## Target substitution energy among silver-doped crystals

Goal: a substitution energy of 2.0 eV, within 0.2 eV, among 12 silver-doped crystals. One candidate per run, calculated with r2SCAN in the unnamed plane-wave code. The following distances to the site's neighbours come from earlier calculations on the candidates.

| candidate | crystal structure | defect | mean distance to neighbours (Å) |
|---|---|---|---|
| SrHg | CsCl type | Ag-doped, cell of 32 atoms | 3.4199 |
| CaCuO2 | P4/mmm | Ag-doped, cell of 32 atoms | 2.6076 |
| LiCl | rock salt | Ag-doped, cell of 54 atoms | 2.6879 |
| CdGeAs2 | I-42d | Ag-doped, cell of 40 atoms | 2.5652 |
| TiAu2 | I4/mmm | Ag-doped, cell of 27 atoms | 2.8323 |
| Li7Mg | P-6m2 | Ag-doped, cell of 48 atoms | 2.9488 |
| Ti4O5 | I4/m | Ag-doped, cell of 36 atoms | 2.2947 |
| Sr2InPd2 | C2/c | Ag-doped, cell of 30 atoms | 2.8302 |
| MgZnO2 | P-4m2 | Ag-doped, cell of 32 atoms | 2.1939 |
| MgSe | zinc blende | Ag-doped, cell of 54 atoms | 2.6357 |
| Au2PdSn3 | R-3c | Ag-doped, cell of 24 atoms | 2.8776 |
| PtMo3 | Pm-3n | Ag-doped, cell of 32 atoms | 2.7988 |

Within silver-doped crystals, candidates with a larger distance to the site's neighbours have mostly shown a lower substitution energy in earlier results, which directs the selection. Starting with Ag-doped MgZnO2, the result is 6.6 eV. Next, with a larger distance to the site's neighbours: Ag-doped PtMo3 (2.7988 Å), giving 2.0 eV. The search stops here, since this crystal matches 2.0 eV.